**Searching crystals that contain phosphorus for a wanted bulk modulus**

Question: which of the 15 crystals that contain phosphorus reaches a bulk modulus of 96.04 GPa, within 4.00 GPa? It is answered by calculating one candidate at a time with PET-MAD-S 1.6 in UPET. Known volumes per atom of the candidates, from earlier calculations, are listed below.

| candidate | volume per atom (Å³) |
|---|---|
| GaIn2AsP2 (P3m1) | 24.785 |
| AlGa4SbP4 (Cm) | 21.776 |
| CuAg3Ge4P4S4 (R3m) | 20.907 |
| AlIn3Sb2P2 (Cm) | 28.637 |
| AlGaInP3 (I4mm) | 19.385 |
| Al2B3As2P3 (Imm2) | 15.700 |
| InB2P3 (R3) | 16.019 |
| Al2BAsP2 (P3m1) | 18.318 |
| K4PCl (P-6m2) | 31.288 |
| HfTiPC (P3m1) | 13.880 |
| Sr2PH (P4/mmm) | 24.995 |
| In4As3P (P-43m) | 27.719 |
| Ga2In4As4PN (C222) | 23.601 |
| Cd2PI (R3m) | 31.750 |
| GaB2P3 (I-4m2) | 14.189 |

Guide for the choice: in earlier results for crystals that contain phosphorus, the bulk modulus is mostly lower where the volume per atom is larger.

Candidate one, Cd2PI, has a bulk modulus of 26.84 GPa. Too low. Next is CuAg3Ge4P4S4, chosen for its smaller volume per atom of 20.907 Å³, and it gives 68.10 GPa. Below the target: a smaller volume per atom is needed, and InB2P3, at 16.019 Å³, gives 92.06 GPa. Match found. The search is complete after three runs.